### Finding the pressure that gives Al2B2AsN3 (Pmm2) a chosen minimum direct gap

Runs with PBEsol in VASP are used to find the pressure that brings the minimum direct gap of Al2B2AsN3 (Pmm2) to 0.409 eV, within 0.050 eV. Before these calculations, all structures had been relaxed with rVV10. The choice is limited to 0, 2, 4, 6 and 8 GPa, since runs are possible only there.

A first run at 0 GPa yields 1.218 eV. At the first setting, which lies at one end of those available, the value is too high. It follows that the next candidate is 2 GPa. This run gives 0.899 eV. The last two runs, joined by a straight line, point to about 5.1 GPa. At 6 GPa, the nearest available setting, the value is 0.423 eV. That lies close enough to the target of 0.409 eV, and the search stops here.